The question is at which pressure the lattice parameter c of MnFe6Co (Pmm2) reaches 4.231 Å, within 0.004 Å. This is answered by calculations with PBE in VASP 6.6.1. Runs can only be performed at the following settings: 0, 4, 8, 12 and 16 GPa.

The initial run was done at 0 GPa and yields 4.268 Å.
The value so far is too high. Since pressure usually shortens the lattice parameters, the next run uses 4 GPa, which gives 4.248 Å.
The linear estimate based on the last two points is about 7.4 GPa. Since 8 GPa is the nearest setting that can be used, it was run next and yields 4.230 Å.
This falls within the tolerance, so the search is complete after three runs.

All runs described above are listed below in the order in which they were carried out.

\begin{tabular}{lr}
\hline
pressure (GPa) & c (Å) \\
\hline
0 & 4.268 \\
4 & 4.248 \\
8 & 4.230 \\
\hline
\end{tabular}